The search is among 14 crystals that contain sulfur. The target is an effective electron mass of 0.12 mₑ, within 0.02 mₑ. Calculations are made singly, with GLLB-SC in GPAW. Before these calculations, the structures had been relaxed with r2SCAN. The minimum direct gap of each candidate is known from earlier calculations. The values are listed below.

<table>
<tr><th>candidate</th><th>minimum direct gap (eV)</th></tr>
<tr><td>HfSnSO2 (P4/mmm)</td><td>1.445</td></tr>
<tr><td>CdHgS2 (R3m)</td><td>0.907</td></tr>
<tr><td>ZnHgS2 (Cm)</td><td>1.351</td></tr>
<tr><td>Cd5SnSeS5 (Cm)</td><td>2.705</td></tr>
<tr><td>Cd5HgS6 (P3m1)</td><td>1.650</td></tr>
<tr><td>Zn2CdHg3Se3S3 (P31m)</td><td>0.811</td></tr>
<tr><td>ZnHgSeS (P3m1)</td><td>0.949</td></tr>
<tr><td>Zn3SeS2 (I-4m2)</td><td>3.042</td></tr>
<tr><td>Cs2S3 (Cmc2_1)</td><td>3.049</td></tr>
<tr><td>MgPbSeS (Pmm2)</td><td>2.761</td></tr>
<tr><td>Cd2HgSeS2 (Imm2)</td><td>1.030</td></tr>
<tr><td>GaTlS2 (I4/mcm)</td><td>1.793</td></tr>
<tr><td>Ca2ZrSnS6 (P2_1/c)</td><td>1.719</td></tr>
<tr><td>Mg3CdTeS3 (P3m1)</td><td>2.164</td></tr>
</table>

Earlier results for crystals that contain sulfur show that those with a larger minimum direct gap mostly have a larger effective electron mass. This is used to guide the choice. For HfSnSO2, taken first, an effective electron mass of 0.17 mₑ is found. The result is too high. A smaller minimum direct gap is therefore sought. ZnHgS2 is chosen (1.351 eV), and it gives 0.13 mₑ. This crystal is accordingly the one looked for, and no further crystals are examined.